**Setting the band gap of AlAs (zinc blende) with the thickness of a film with (110) faces: a worked example**

Our task concerns AlAs (zinc blende). We look for the thickness of a film with (110) faces at which its band gap is 2.33 eV, within 0.05 eV. The calculations use r2SCAN and run in VASP 6.6.1. Only the following settings can be chosen for a run: 4, 8, 12.1 and 16.1 Å.

First we try 16.1 Å. We obtain 1.36 eV.

A result that is too low at the outermost setting leaves only one direction open. The subsequent run therefore used 8 Å, for which the value was 1.52 eV.

The result got closer to the target. It still has not reached it. We go on to 4 Å and get 2.33 eV.

The result is close enough to the target of 2.33 eV. We can stop the search now.